ZrTa2NbSi4 (Pmmm): pressure needed for a chosen mean nearest-neighbour distance

Goal: find the pressure at which the mean nearest-neighbour distance of ZrTa2NbSi4 (Pmmm) reaches 2.6024 Å, within 0.0020 Å. Calculations with PET-OMat-S in UPET answer this. Runs are possible only at 0, 3, 6 and 9 GPa.

The first run, at 0 GPa, gives 2.6233 Å. Current result too high, and pressure usually brings the atoms closer together, so the search moves to 6 GPa. Result: 2.6011 Å. Close enough to 2.6024 Å, and the search stops here.